For Ta3Nb2VN6 (P-6), the density is to be brought to 10.97 g/cm³ within 0.01 g/cm³ by choosing the strain along [0001] under uniaxial stress. Runs use PET-OMAD-S in UPET 0.3.1. The choice is restricted to -1, -0.5, 0, +0.5 and +1 %.

The search begins at 0 %, which gives 10.95 g/cm³.

So far the result is too low. It is known that stretching a crystal usually lowers its density. The search therefore moves to -0.5 %, which gives 10.98 g/cm³.

That meets the target of 10.97 g/cm³ within the tolerance, so no further runs are needed.